# Cs2SnCl6 (Fm-3m): share of Cl replaced by Br required for a given mean nearest-neighbour distance

This report covers a search for the share of Cl replaced by Br that gives Cs2SnCl6 (Fm-3m) a mean nearest-neighbour distance of 2.910 Å within 0.009 Å, based on r2SCAN calculations in GPAW 26.7.0. Runs can only be made at the following settings: 0, 33.3, 66.7, 83.3 and 100 %.

Starting at 66.7 %, the result is 2.837 Å. Since the value is too low and one run does not show the trend, the next run is at 83.3 %. Result: 2.863 Å. Not far enough yet. At 100 %, further along, the value is 2.908 Å. This is within tolerance of the target, and the search ends.